# Finding the strain along [110] under uniaxial stress that gives NbAl3 (I4/mmm) a chosen volume per atom

Which strain along [110] under uniaxial stress gives NbAl3 (I4/mmm) a volume per atom of 15.885 Å³, within 0.020 Å³? We answer this with PBEsol calculations in the unnamed code. We restrict the search to -2, -1, 0, +1 and +2 %, since these are the only settings at which a run is possible.

A first calculation at 0 % gives 15.658 Å³.

The value so far is too low. Since stretching a crystal usually gives it more volume, we move to +2 %, which gives 15.893 Å³.

That value lies close enough to the target, 15.885 Å³, and we stop after two runs.